AlP (NiAs type): dependence of the mean nearest-neighbour distance on biaxial strain in the (11-20) plane

Calculations with PBEsol in VASP were used to find the biaxial strain in the (11-20) plane that brings the mean nearest-neighbour distance of AlP (NiAs type) to 2.514 Å within 0.002 Å. The computed settings are restricted to -2.25, -1.5, -0.75 and 0 %.

The search starts at −1.5 %, with a result of 2.485 Å. The value obtained so far is too low, and stretching a crystal usually moves its atoms apart. The search therefore moved to −0.75 %, where the result is 2.500 Å. Drawing a straight line through the last two points places the target at about −0.05 %. The run at 0 %, the nearest available setting, gives 2.514 Å. The deviation from the target of 2.514 Å is within the tolerance, and the search ends after three runs.